Volume per atom of Si3Ge3N8 (Cc) as a function of biaxial strain in the (100) plane

The aim is to find the biaxial strain in the (100) plane at which the volume per atom of Si3Ge3N8 (Cc) reaches 11.236 Å³, within 0.010 Å³. This is determined from PET-OMAD-S calculations in UPET. No runs can be made at settings other than -1.5, -1, -0.5 and 0 %.

The initial run is at 0 %. It gives 11.461 Å³. The last result is too high. Given that stretching a crystal usually gives it more volume, the search moves to −1 %. This setting yields 11.312 Å³.

A linear estimate based on the last two runs gives roughly −1.51 %. The next run uses −1.5 %, nearest to that, and yields 11.238 Å³. The value falls inside the tolerance, which ends the search.